**Search among crystals that contain calcium for a specified formation energy**

The aim is to find which of 15 crystals that contain calcium has a formation energy of -0.81 eV/atom, to within 0.08 eV/atom. The formation energy is calculated for one candidate at a time with MACE-MPA-0 in MACE.

Earlier calculations give the following values of volume per atom for the candidates.

```
candidate   structure  volume per atom (Å³)
Ca2AsH         P4/mmm                  21.9
Ca4PdO6          R-3c                  13.1
Ca4B3SbO10         Cm                  13.1
CaTiRu2O6         R32                  11.1
CaMnTe2          C2/m                  28.9
CaRu2SnO6         R32                  11.9
Ca2Mg2CdO5       Immm                  12.2
Ca5MgSe6           Cm                  34.6
CaPd4O8          R-3m                  14.3
Ca2HfPbO6      P4/mmm                  14.5
CaYScO4          I4mm                  13.7
CaBi2O6      P4_2/mnm                  14.9
BaCaRuO4         I4mm                  14.4
Ca2Zn3O5          R3m                  14.6
CaCu2PbSe4     P4/mmm                  24.0
```

For crystals that contain calcium, previous results indicate that the formation energy is mostly higher where the volume per atom is larger, and the search makes use of this.

1. The first candidate is Ca2AsH, whose formation energy comes out at -0.93 eV/atom.
2. With the value below the target, a candidate with a larger volume per atom is needed, and CaMnTe2 (28.9 Å³) gives -0.83 eV/atom.

This crystal is therefore the one being looked for.